At which biaxial strain in the (001) plane does the minimum direct gap of WMo3O12 (Pm) reach 2.79 eV, within 0.03 eV? Calculations with r2SCAN+rVV10 in the unnamed plane-wave code are used to find out. Calculations are available only at -2.4, -1.2, 0, +1.2 and +2.4 %.

A first calculation at +1.2 % yields 2.96 eV. Since the value is too high and one run cannot indicate the direction, -1.2 % is tried next and gives 2.61 eV. A straight line through the last two runs reaches the target at about 0.0 %. The nearest available setting is 0 %, which gives 2.80 eV. This is within the tolerance, and the search ends.